The search concerns which of 15 crystals that contain hafnium has a formation energy of -0.974 eV/atom to within 0.100 eV/atom. Candidates are evaluated one by one using PBEsol in Quantum ESPRESSO. The following table lists the candidates together with their mean nearest-neighbour distance, taken from earlier calculations.

```
candidate          structure  mean nearest-neighbour distance (Å)
HfTiC2              I4_1/amd                               2.1984
HfTiO4                 P-4m2                               1.9798
HfVS4                   R-3m                               2.5073
ZrHf6TiO16              Amm2                               2.0085
Sr3Hf2O7              I4/mmm                               2.1759
Zr3HfO8                I-42m                               2.0719
Zr2HfTiO8               Amm2                               2.0033
HfVSe4                  Cmmm                               2.4969
HfSiGeC                 P3m1                               2.0844
HfTiN2                 P-6m2                               2.1678
Hf2TiWC4                C2/m                               2.1992
CaHfO3      cubic perovskite                               2.2056
Zr2HfTiO8                I-4                               1.9766
HfMnSi                  Cmcm                               2.4683
ZrHfCd2O6              Fm-3m                               2.2022
```

Earlier results for crystals that contain hafnium show that a larger mean nearest-neighbour distance mostly goes with a higher formation energy, and this trend is used to guide the choice of candidates.

The search begins with Zr2HfTiO8 (Amm2), for which a formation energy of -3.398 eV/atom is calculated. The value falls short of the target, so a candidate with a larger mean nearest-neighbour distance is chosen. For CaHfO3 (2.2056 Å), -3.319 eV/atom is obtained. A larger mean nearest-neighbour distance is sought next because the value is too low, and HfVS4, with a mean nearest-neighbour distance of 2.5073 Å, gives -0.929 eV/atom. This crystal is therefore the one sought, and the search was ended after three runs.